We search 13 crystals that contain arsenic for a longitudinal speed of sound of 4.900 km/s, allowing 0.070 km/s either way. One candidate at a time, the longitudinal speed of sound is calculated with SevenNet-0+D3(BJ) in SevenNet.

For each candidate, the volume per atom is already known from earlier calculations. The values are collected in the following table.

| candidate | volume per atom (Å³) |
|---|---|
| Al2BiAs (P-4m2) | 26.7 |
| Al2SbAs (P-4m2) | 25.6 |
| Na2AsPH8O10 (Pm) | 9.9 |
| Al2InAs3 (Imm2) | 24.5 |
| Sb2As2Te5Se (R3m) | 28.3 |
| AlGa4As5 (R3m) | 22.9 |
| Ga5As4P (R3m) | 22.3 |
| Al3Ga4As7 (P1) | 22.8 |
| Al5Sb4As (Imm2) | 27.7 |
| AlHgAsSe (R3m) | 25.5 |
| In5As4P (R3m) | 27.8 |
| SbAsTe2S (R3m) | 26.8 |
| AlGa3Sb2As2 (P3m1) | 25.5 |

Earlier results show that, for crystals that contain arsenic, the longitudinal speed of sound is mostly lower where the volume per atom is larger. This is the rule we use to pick candidates. The search opens with Al2BiAs, whose calculated longitudinal speed of sound is 3.938 km/s. We are too low, which points to a crystal with a smaller volume per atom. With 22.3 Å³, Ga5As4P fits, and it gives 4.515 km/s. The result is below the target. We therefore move to a smaller volume per atom and try Na2AsPH8O10 (9.9 Å³), which gives 4.848 km/s. That makes this crystal the one we wanted, and the search is done.